Calculations with r2SCAN in VASP, one candidate at a time, are used to find which of 10 crystals that contain lutetium has a band gap of 3.2 eV, within 0.2 eV.

We already know the mean atomic mass of all candidates:

\begin{tabular}{lrr}
\hline
candidate & structure & mean atomic mass (u) \\
\hline
LuBO3 & R-3c & 46.76 \\
CsLuS2 & R-3m & 93.00 \\
LuZrNO2 & Pmma & 62.44 \\
CsLuSe2 & R-3m & 116.46 \\
Lu2S3 & R-3c & 89.22 \\
Lu2SnTe & I-42d & 149.06 \\
LuAlSi2O7 & C2/c & 33.65 \\
Lu2O3 & R3m & 79.59 \\
LuIn3 & Cu3Au type & 129.86 \\
LuAl3 & Cu3Au type & 63.98 \\
\hline
\end{tabular}

Earlier calculations on crystals that contain lutetium show that the band gap mostly decreases as the mean atomic mass increases. This rule, which we apply only to crystals that contain lutetium, guides the choice.

A calculation for Lu2S3 comes first and yields 2.9 eV. The result is below the target. The next candidate should have a lower mean atomic mass, so we take Lu2O3 (79.59 u) and obtain 3.2 eV. This crystal meets the requirement, and we stop here after two runs.